### Strain along [0001] under uniaxial stress and the mean nearest-neighbour distance of Ga4AsPN2 (P3m1)

At which strain along [0001] under uniaxial stress does the mean nearest-neighbour distance of Ga4AsPN2 (P3m1) reach 2.1006 Å, within 0.0007 Å? This is answered by calculations with LDA in SIESTA. The admissible settings are 0, +0.75, +1.5 and +2.25 %, and no values between them are computed.

The search starts at 0 %. The result there is 2.0954 Å. The current value is too low, and stretching a crystal usually moves its atoms apart. Accordingly, +1.5 % is chosen next. It gives 2.1052 Å. A straight line through the last two points puts the target near +0.80 %. We run at +0.75 %, the nearest available setting, and obtain 2.1002 Å. The result lies within the tolerance of the target value, and the search stops after three runs.